For CdSe (wurtzite), the shear strain between [11-20] and [0001] is varied until the band gap is within 0.01 eV of 2.72 eV. All runs use PBE0-1/3 in VASP. Structure relaxation was carried out with HSE06 prior to the calculations reported here. The data set contains runs at 0, +2.25, +4.5 and +6.75 % and at no other settings.

At +4.5 %, the first calculation yields 2.65 eV.

Too low. To find the direction, the next run is made at +2.25 %, giving 2.69 eV.

From the last two points, a straight line predicts the target at about +0.6 %. Running at 0 %, the nearest available value, gives 2.72 eV.

This value meets the target within the tolerance, and the search is finished after three runs.